At which pressure does the volume per atom of ZrHf2MoN4 (P4mm) reach 11.235 Å³, within 0.010 Å³? Calculations with PBE in Quantum ESPRESSO answer this. Runs are available only at 0, 2, 4 and 6 GPa.

First result: 11.483 Å³, at 0 GPa. Because pressure lowers the volume per atom, a result that is too high points to 2 GPa. That run gives 11.398 Å³.

A straight line through the last two runs reaches the target near 5.8 GPa. The nearest available setting, 6 GPa, gives 11.235 Å³. That is within tolerance, so no further run is needed. The search took three runs.